Goal: a volume per atom of 45.0 Å³, within 0.4 Å³. Candidates: 9 crystals of space group Cmm2. Method: PBE in VASP 6.6.1, one candidate per run.

Known values of the mean atomic mass for all candidates:

```
candidate  mean atomic mass (u)
Bi2Te2O3                  103.0
CaH8                        5.3
Si7P                       28.4
AlN                        20.5
P3Te                       55.1
KH3                        10.5
As                         74.9
TiCl2F                     34.4
RbCd2Br4                   90.0
```

We choose by mean atomic mass. For crystals of space group Cmm2, a higher mean atomic mass has mostly gone with a larger volume per atom.

The first candidate is KH3. Its volume per atom comes out as 14.6 Å³. That is too low. So a crystal with a higher mean atomic mass is next: RbCd2Br4, with 90.0 u. It gives 45.0 Å³. The result meets 45.0 Å³. This is the crystal we sought, found after two runs.